Among 14 crystals of three elements, we looked for one with an effective hole mass of 1.4 mₑ, within 0.1 mₑ. The effective hole mass was calculated with rSCAN in VASP 6.6.1, candidate by candidate. A prior relaxation with r2SCAN supplied the crystal structures.

Earlier work had computed the band gap for all candidates. The values follow.

```
candidate  structure  band gap (eV)
Si14GeSn       P-4m2           0.51
AlBiO3         P-3m1           1.88
Ba3Ga2O6      I4/mmm           1.34
KAlF4          I-4m2           7.45
Sc3In2N5        Immm           1.41
TiRuO3           R3c           0.63
GaPO4           Pnma           4.58
Ca3ZnF8        Pm-3m           5.82
HfGeO4          C2/m           4.22
Ca4Sb2O       I4/mmm           1.23
YBiO3          P-3m1           2.51
NaCu7O4         C2/m           1.06
Lu2MgO4       I4/mmm           3.90
ZrTiO4          Pmmm           2.20
```

For crystals of three elements, earlier data linked band gap and effective hole mass. A larger band gap mostly came with a larger effective hole mass. That guided which candidate we tried.

The first candidate was YBiO3. Its effective hole mass came out as 1.0 mₑ. That was too low. So a crystal with a larger band gap came next: Lu2MgO4, with 3.90 eV. It gave 1.4 mₑ. This crystal met the target of 1.4 mₑ. The search ended.